This entry determines, by calculations with WC in SIESTA 5.4.2, the share of Si replaced by Sn that brings the shear modulus of Si (diamond) to 27 GPa within 2 GPa. Runs can be performed only at 0, 37.5, 50, 75 and 100 %.

Starting at 0 %, one obtains 61 GPa. At the extreme setting used first, the value was too high. This leaves only the settings on one side to be tried. The run at 50 % gives 37 GPa. Linear estimation from the last two runs suggests 71 %. Taking the nearest available setting, 75 %, one obtains 27 GPa. This falls within the tolerance of the target, so the search ends.